### Searching among crystals that contain tellurium for a given mean nearest-neighbour distance

To find a mean nearest-neighbour distance of 2.9792 Å, within 0.0100 Å, among 9 crystals that contain tellurium, we calculate the mean nearest-neighbour distance of single candidates in turn, with SevenNet-l3i5+D3(BJ) in SevenNet.

Each candidate's mean atomic mass is already available. The table below collects these values.

\begin{tabular}{lrr}
\hline
candidate & structure & mean atomic mass (u) \\
\hline
Bi2Sb2Te5Se & P1 & 137.8 \\
AgBiTeCl2 & Cmcm & 103.1 \\
ZnIn2Te4 & I-4 & 115.1 \\
In6Te3Se2S & Cm & 105.1 \\
BiSbTe3 & R3m & 142.7 \\
BiAsTeSe2 & R3m & 113.9 \\
MnBi2Te4 & R-3m & 140.5 \\
WMo3Te2Se6 & Pm & 100.1 \\
BiTeCl & P6\_3mc & 124.0 \\
\hline
\end{tabular}

For crystals that contain tellurium, earlier results suggest that mean atomic mass and mean nearest-neighbour distance mostly rise together. A candidate with a higher mean atomic mass is therefore likely to have a larger mean nearest-neighbour distance, and we choose accordingly.

First we calculate ZnIn2Te4 and find 2.7086 Å. Too low, then, and so the next candidate should have a higher mean atomic mass. We take BiSbTe3 (142.7 u) and find 3.0635 Å. A straight line through the last two results puts the target at a mean atomic mass of about 136.1 u. Among the crystals left, Bi2Sb2Te5Se comes nearest, with 137.8 u, and it gives 2.9861 Å. The result for Bi2Sb2Te5Se, 2.9861 Å, meets the target. Three runs were needed in all.